The aim was to find the biaxial strain in the (001) plane that brings the density of La2P (I4/mmm) to 6.70 g/cm³, within a tolerance of 0.01 g/cm³, on the basis of PBEsol calculations carried out in VASP. Runs can be carried out only at -2.25, -1.5, -0.75 and 0 %, with no intermediate settings.

Starting at 0 %, we obtain 6.57 g/cm³. So far the value is too low. It is known that stretching a crystal usually lowers its density, and the search therefore continues with -1.5 %, for which we obtain 6.70 g/cm³. This value is within the tolerance, so the search ends after two runs.